We have 12 crystals that contain ruthenium, and we want to find one with a formation energy of −0.512 eV/atom, within 0.030 eV/atom. The formation energy is calculated with LDA in VASP, one candidate at a time.

Before we start, it helps to look at the known mean atomic mass of each candidate, listed below.

```
candidate	structure	mean atomic mass (u)
NiRhRu2	P3m1	90.9
TiAlRu2	Heusler	69.2
RuW	WC type	142.5
Pd3Ru2Si10	I4/mmm	53.5
RuPbAsP	P3m1	103.5
AlRu2Mo	Heusler	81.3
Al4CuRu	R-3m	45.4
Fe7Ru	Im-3m	61.5
Ru6SiGe	R-3m	88.4
TiRuSi2	P4/mmm	51.3
CsKRuF6	F-43m	43.0
CoPt2RuSi8	P2/m	64.6
```

Earlier results for crystals that contain ruthenium show that those with a higher mean atomic mass mostly have a higher formation energy as well. We can use this to guide our choice among the candidates.

We start with Pd3Ru2Si10, whose formation energy comes out as −0.329 eV/atom.

Since the value exceeds the target, the next candidate should have a lower mean atomic mass. The calculation for CsKRuF6, whose mean atomic mass is 43.0 u, gives −2.492 eV/atom.

From a straight line through the two most recent results, we aim for a mean atomic mass of about 52.6 u. The nearest candidate left is TiRuSi2, at 51.3 u, and the calculation gives −0.510 eV/atom.

We can stop here: this crystal meets the target of −0.512 eV/atom.